## Which of the crystals that contain titanium has the wanted formation energy?

This search covers 12 crystals that contain titanium. The target is a formation energy of −3.0962 eV/atom, within 0.1000 eV/atom. We run r2SCAN+rVV10 in the unnamed code for one candidate at a time.

Earlier calculations give the volume per atom of each candidate. The table lists them.

```
candidate	volume per atom (Å³)
Ti5V (P-62m)	16.497
ZrTiPb2O6 (P4mm)	13.578
SrHfTiPbO6 (Pmmm)	12.932
Mg4HfTiO8 (C2/m)	11.126
Zr2TiPb3O9 (Amm2)	13.791
Sr2TiFeO6 (P4/mmm)	11.464
ZrTiSnSe6 (Cm)	25.010
TiNiGe (P-62m)	13.584
HfTiO4 (C2/m)	12.691
TiV4RuW2O20 (Pm)	14.989
Zr2TiGeO8 (I-4)	10.540
CaTi2PbO6 (P4mm)	12.006
```

Earlier results for crystals that contain titanium show a pattern. Those with a larger volume per atom mostly have a higher formation energy. This guides our choice.

Candidate 1 is ZrTiPb2O6. We get a formation energy of −2.6842 eV/atom. Too high. We move to a smaller volume per atom and choose CaTi2PbO6, whose volume per atom is 12.006 Å³. The result is −3.0281 eV/atom. So this crystal is the one we wanted. We stop.